The aim is to find the pressure at which ZrCdBr2O2 (P4mm) has a minimum direct gap of 1.261 eV, within 0.007 eV. Each run is a PBE+D3(BJ) calculation in VASP. The available settings are 0, 1, 2 and 4 GPa, and no others can be run.

The first setting is 0 GPa, and it gives 1.344 eV.

An end setting was tried first, and the value it gave lies above the target. The remaining candidates are therefore all on one side. 1 GPa is next and yields 1.296 eV.

A straight line through the last two runs reaches the target at about 1.7 GPa. The nearest available setting is 2 GPa, which gives 1.258 eV.

This is within the tolerance. The search is complete.